Searching among crystals that contain titanium for a crystal with a chosen elastic constant C11

Which of 11 crystals that contain titanium has an elastic constant C11 of 306 GPa, to within 9 GPa? The elastic constant C11 is calculated for one candidate after another with PET-OMat-S in UPET 0.3.1. Earlier calculations already provide mean nearest-neighbour distance for all candidates, summarised in this table.

\begin{tabular}{lr}
\hline
candidate & mean nearest-neighbour distance (Å) \\
\hline
HfTiSbP (P6\_3mc) & 2.5863 \\
TiCrSb (P-62m) & 2.6796 \\
TiCu (R-3m) & 2.6956 \\
Ti3NiSi8 (Pm-3m) & 2.3546 \\
TiNbSi (P-62m) & 2.5924 \\
Hf2Ti4CN (P-3m1) & 2.3505 \\
Zr3Ti2Al (R32) & 3.0070 \\
TiWCS (P-6m2) & 2.2452 \\
Ti3NbN4 (P4/mmm) & 2.1139 \\
ZrHfTi2Mo8 (P3m1) & 2.7643 \\
Hf2Ti2N3 (R3m) & 2.1744 \\
\hline
\end{tabular}

For crystals that contain titanium, earlier results indicate that elastic constant C11 mostly falls where mean nearest-neighbour distance is larger. The search uses this to pick candidates.

The search begins with Hf2Ti2N3, which gives 363 GPa. Since the result is above the target, Hf2Ti4CN is chosen next for its larger mean nearest-neighbour distance of 2.3505 Å. Its result is 222 GPa. Joining the last two results by a straight line gives a mean nearest-neighbour distance of about 2.2456 Å. TiWCS, with 2.2452 Å, is nearest among those left and yields 322 GPa. With three runs completed, the search comes to an end without finding the wanted crystal. Both the results and the rule behind the search point to a mean nearest-neighbour distance between 2.2452 Å and 2.3505 Å. Among the candidates not yet computed, none has a value in that interval. The best result remains TiWCS's, with 322 GPa.